Among 12 crystals of space group C222, we look for one whose transverse speed of sound comes to 2.029 km/s, allowing 0.080 km/s either way. We calculate the transverse speed of sound with GFN1-xTB in tblite 0.8.0, one crystal at a time. For each candidate, the mean nearest-neighbour distance is already known from earlier calculations. The table that follows lists them.

\begin{tabular}{lr}
\hline
candidate & mean nearest-neighbour distance (Å) \\
\hline
In6SbAsP4 & 2.61 \\
Al5InP6 & 2.41 \\
In3AsP2 & 2.59 \\
Al6P5N & 2.27 \\
AlGa2In2P5 & 2.44 \\
Al6AsP5 & 2.40 \\
AlGa2As3 & 2.45 \\
Al2Ga3InAs6 & 2.44 \\
In3As2P & 2.60 \\
In6P5N & 2.47 \\
Al2Ga4As5P & 2.44 \\
In6AsP5 & 2.59 \\
\hline
\end{tabular}

Among crystals of space group C222, a larger mean nearest-neighbour distance mostly goes together with a lower transverse speed of sound, as earlier results show. This gives us a useful hint for choosing the next candidate.

Our first choice is AlGa2In2P5, and the calculation gives 2.904 km/s. The result is above the target. Moving to a larger mean nearest-neighbour distance leads to In3AsP2, whose mean nearest-neighbour distance is 2.59 Å. The calculation gives 2.066 km/s. In3AsP2 meets the target with 2.066 km/s. The search took two runs.